The question was which of 13 films that contain vanadium has a density of states near the Fermi level of 0.93 states/eV per atom, within 0.02 states/eV per atom. We calculated the density of states near the Fermi level for one candidate at a time with r2SCAN in the unnamed code. Values of mean nearest-neighbour distance for all candidates were available from earlier calculations:

\begin{tabular}{lrrr}
\hline
candidate & crystal structure & film & mean nearest-neighbour distance (Å) \\
\hline
VCrAs2(010) & Pmc2\_1 & 18.5 Å & 2.38 \\
Ti3V2Si10(001) & – & 11 Å, V at the surface & 2.46 \\
Ti3Ta2VC3(11-20) & – & 9 Å, V at the surface & 2.05 \\
VMoN2(11-20) & P6\_3/mmc & 4.2 Å & 1.98 \\
TiV2C2(11-20) & R-3m & 7.3 Å & 1.96 \\
V8Pt(101) & I4/mmm & 11.4 Å & 2.47 \\
Sr2VO4(001) & I4/mmm & 6.3 Å & 2.13 \\
VIr3(111) & Cu3Au type & 6.6 Å & 2.61 \\
V3Al2WC2(11-20) & P3m1 & 7.3 Å & 2.14 \\
V8Au(101) & I4/mmm & 11.6 Å & 2.46 \\
HfVN2(11-20) & P-6m2 & 8.9 Å & 2.04 \\
V5S4(101) & I4/m & 5.9 Å & 2.29 \\
V2In(110) & I4/mmm & 8.9 Å & 2.49 \\
\hline
\end{tabular}

Among films that contain vanadium, a larger mean nearest-neighbour distance had mostly gone with a higher density of states near the Fermi level in earlier results, and we chose candidates accordingly.

We started with Ti3Ta2VC3(11-20), which gave 0.73 states/eV per atom.

The result fell short of the target, so we went to V5S4(101), whose mean nearest-neighbour distance of 2.29 Å is larger. It gave 0.61 states/eV per atom.

V5S4(101) did not follow the rule of thumb: its result lay further from the target. The mean nearest-neighbour distance was not all that mattered, so we kept going. Since the result was too low, we chose VIr3(111), with a larger mean nearest-neighbour distance (2.61 Å). Its result was 0.93 states/eV per atom.

The result was within the tolerance, and the search ended with this crystal.